### Searching crystals of space group P4_2/nmc for a wanted band gap

Out of 10 crystals of space group P4_2/nmc, we want the one with a band gap of 1.2 eV, within 0.2 eV. Calculations use r2SCAN in the unnamed code and treat one candidate at a time.

Previous calculations have already given the mean nearest-neighbour distance of all candidates, summarised below.

```
candidate  mean nearest-neighbour distance (Å)
ZrSe2                                    2.680
Zn3Sb2                                   2.630
ZrS2                                     2.545
HfSe2                                    2.651
ZrO2                                     2.074
HfO2                                     2.059
Zn3P2                                    2.345
HfS2                                     2.516
TiS2                                     2.400
TiO2                                     1.885
```

What we know from crystals of space group P4_2/nmc is that a larger mean nearest-neighbour distance tends to come with a smaller band gap. The choice of candidates follows from this.

Starting with TiO2, we find a band gap of 2.9 eV. The value exceeds the target, so ZrO2, with a larger mean nearest-neighbour distance of 2.074 Å, comes next and gives 4.6 eV. For ZrO2 the rule of thumb fails, since its result lies further from the target. Other factors besides the mean nearest-neighbour distance matter, and the search continues. A candidate with a larger mean nearest-neighbour distance should bring the value down. The next one is ZrS2, whose mean nearest-neighbour distance is 2.545 Å, and it gives 1.1 eV. The search ends here, since this is the crystal we wanted.